Using SevenNet-0 in SevenNet, we calculate the mean nearest-neighbour distance of 14 crystals of space group I4/mmm one at a time until we find one at 2.455 Å, within 0.030 Å. The mean atomic mass is already known for each candidate and is listed in the table below.

```
candidate,mean atomic mass (u)
ZrAu2,162
Na3BrCl2,37
SrCaCo2O4,39
SrCaBi,112
Ca2NbO4,34
W3Mo2,149
CaRh2P2,62
ZrTi2N3,38
WGe2,110
Pd2Pt3,160
Cd3Br4F2,77
HfAl8Co4,48
CuAgSn,97
TaBe12,22
```

Earlier results for crystals of space group I4/mmm show that those with a higher mean atomic mass mostly have a larger mean nearest-neighbour distance. We use this to guide the choice of candidates. For the first candidate, SrCaCo2O4, the result is 2.129 Å. Since the value is too low, we picked Cd3Br4F2, which has a higher mean atomic mass of 77 u. The result is 2.458 Å. This crystal meets the target within the tolerance, so no further candidates were needed after two runs.